The aim is to find, among 11 films that contain nitrogen, one with an ionisation energy of 5.78 eV, within 0.08 eV. Candidates are calculated one at a time with r2SCAN+D3(BJ)-ATM in the unnamed code.

Earlier calculations give the band gap for each candidate, as listed below.

| candidate | crystal structure | film | band gap (eV) |
|---|---|---|---|
| SiGeN2O(001) | P2_1 | 19.2 Å | 3.3 |
| CsCSN(100) | Pnma | 12.3 Å | 4.9 |
| YSc4InN6(110) | – | 9 Å, In at the surface | 0.9 |
| ScInN2(11-20) | P3m1 | 5.3 Å | 1.2 |
| Y2ScInN4(010) | C2/m | 8.4 Å | 0.6 |
| Sc3InN4(110) | P4/mmm | 11.4 Å | 1.2 |
| ZnAlNO(100) | Pca2_1 | 5.5 Å | 2.6 |
| Hf2CN4(10-11) | P-3m1 | 8.5 Å | 3.2 |
| Al2GaInN4(100) | I-4 | 9.1 Å | 0.7 |
| MgGeN2(100) | Pna2_1 | 11.0 Å | 1.8 |
| ScN(001) | rock salt | 20.3 Å | 0.3 |

In earlier results for films that contain nitrogen, crystals with a larger band gap mostly show a higher ionisation energy, and the candidates are chosen accordingly.

First, Y2ScInN4(010) is calculated, giving 3.49 eV. Since the result is too low, SiGeN2O(001) is chosen for its larger band gap (3.3 eV). It gives 6.70 eV. A straight line through the last two results puts the target at a band gap of about 2.5 eV. Of those left, ZnAlNO(100) comes nearest (2.6 eV), and it gives 5.63 eV. The last two results, joined by a straight line, suggest a band gap near 2.7 eV. Next is Hf2CN4(10-11) (3.2 eV), the closest remaining, with 5.77 eV. This matches the target of 5.78 eV within the tolerance, and after four runs the crystal sought has been found.